A crystal with a chosen minimum direct gap from among crystals that contain selenium

We search 13 crystals that contain selenium for one with a minimum direct gap of 1.48 eV (to within 0.04 eV), calculating candidates one by one with r2SCAN+D3(BJ) in VASP.

For each candidate, the mean nearest-neighbour distance is already known from earlier calculations:

\begin{tabular}{lr}
\hline
candidate & mean nearest-neighbour distance (Å) \\
\hline
AgSbP2Se6 (C2) & 2.32 \\
SnSe2 (Ibam) & 2.55 \\
Hf4Se3S5 (Cm) & 2.56 \\
In8Se5S3 (Cm) & 2.58 \\
Sn3Se2S4 (Cm) & 2.60 \\
Al8Se5S3 (P3m1) & 2.39 \\
Sb4Se3S3 (Pmn2\_1) & 2.56 \\
GaInSe2 (P-6m2) & 2.54 \\
WSeS (P6\_3mc) & 2.45 \\
W2TeSe2S (Cm) & 2.50 \\
Sb2TeSe2 (R3m) & 2.90 \\
W3SeS5 (Cm) & 2.42 \\
In4Se3S (Cm) & 2.60 \\
\hline
\end{tabular}

Among crystals that contain selenium, a larger mean nearest-neighbour distance has mostly gone with a smaller minimum direct gap in earlier results. We use this to pick candidates.

Our first calculation, for Sb2TeSe2, yields 0.53 eV. The value is too low, and In4Se3S, having a smaller mean nearest-neighbour distance of 2.60 Å, is therefore examined. It gives 0.93 eV. Since the value falls short, we try WSeS, whose mean nearest-neighbour distance is smaller at 2.45 Å. It gives 1.77 eV. A linear estimate from the last two points suggests a mean nearest-neighbour distance near 2.50 Å. Of those left, W2TeSe2S, at 2.50 Å, comes closest and yields 1.36 eV. After four runs, the search ends without a match. The results so far, together with the rule guiding the search, place the wanted mean nearest-neighbour distance between 2.45 Å and 2.50 Å, but none of the untried candidates falls in that range. The closest result was that of W2TeSe2S, at 1.36 eV.